Search over biaxial strain in the (001) plane for a wanted volume per atom of Ti2Ag5F13 (C2/m)

At which biaxial strain in the (001) plane would the volume per atom of Ti2Ag5F13 (C2/m) come to 13.51 Å³, within 0.01 Å³? This was determined by PBEsol calculations in Quantum ESPRESSO 7.5. The set of settings at which runs could be made was restricted to 0, +0.5, +1 and +1.5 %.

The search began at 0 %, which gave 13.41 Å³. Because stretching a crystal usually gives it more volume, a result that was too low indicated which side to search next. The workflow ran +1 % and obtained 13.51 Å³. This value was accepted as within the tolerance, which ended the search.